Worked example: searching sheets that contain tin for a given minimum direct gap

Among 11 sheets that contain tin, we search for one with a minimum direct gap of 2.8 eV within 0.1 eV, calculating each candidate separately with PBE+D3 in CP2K.

Before starting, we collect the mean nearest-neighbour distance of each candidate from earlier calculations in a table.

```
candidate,form,mean nearest-neighbour distance (Å)
SnO,4 layers,2.269
BaSnF4,2 layers,2.370
ZnSnO2,single layer,2.087
SnSeS,3 layers,2.667
Sn2Se3S,2 layers,2.697
SnS2,3 layers,2.611
CdSnO2,single layer,2.236
ZnSnBr6,3 layers,2.647
ZnSn3O4,single layer,2.129
ZnSn2O3,single layer,2.122
SnSe2,2 layers,2.756
```

Among sheets that contain tin, earlier results show that the minimum direct gap is mostly smaller where the mean nearest-neighbour distance is larger. This rule guides the search.

1. We begin with Sn2Se3S and obtain 0.9 eV.
2. Too low, then. Next is ZnSn3O4, whose mean nearest-neighbour distance of 2.129 Å is smaller, and it yields 2.7 eV.

The search ends with ZnSn3O4 at 2.7 eV, after two runs.